We look for the share of Se replaced by I at which BeSe (zinc blende) has a distance to the site's neighbours of 2.508 Å. A deviation of up to 0.020 Å is accepted. The calculations use r2SCAN in the unnamed code. We can run calculations at the following settings only: 0, 3.7, 6.25 and 12.5 %.

The search starts at 12.5 %. The result is 2.666 Å. With the starting setting at the edge of what is available and its result above the target, the search can only proceed in one direction. It moves to 6.25 %, where the calculation returns 2.578 Å. A straight line through the two latest runs suggests about 1.3 %. The run is made at 0 %, the closest available setting. It gives 2.235 Å. The target lies between the results at 0 % and 6.25 %. The next run is therefore at 3.7 %, which lies between them. It gives 2.520 Å. The result lies within the tolerance. The search took four runs in total. Exactly 2.508 Å would lie at about 3.54 %. This follows from interpolating between the runs.